# Finding the biaxial strain in the (0001) plane that gives Al5Ni2 (R-3m) a chosen density

For Al5Ni2 (R-3m), a density of 4.33 g/cm³ is targeted, with a tolerance of 0.01 g/cm³. The biaxial strain in the (0001) plane is varied, and each setting is calculated with LDA in VASP. The search is restricted to -0.8, 0, +0.8 and +1.6 %, since runs are possible at these settings alone.

At −0.8 %, the result is 4.45 g/cm³.
The last result was too high. The correction follows from the fact that stretching a crystal usually lowers its density. The next run was made at 0 %. This gave 4.40 g/cm³.
Drawing a straight line through the last two points places the target near +1.12 %. At +0.8 %, the nearest setting, the result is 4.35 g/cm³.
The direction was correct, but the step was too short. At +1.6 %, the result is 4.30 g/cm³.
The target of 4.33 g/cm³ lies between the results for +0.8 % and +1.6 %. These two settings are neighbours among those available. Neither result lies within the tolerance. The closer of the two is +0.8 %, with 4.35 g/cm³. A straight line between the two results reaches the target at about +1.12 %.

The table that follows records each run in the sequence in which it was performed.

```
strain (%),density (g/cm³)
-0.8,4.45
0,4.40
0.8,4.35
1.6,4.30
```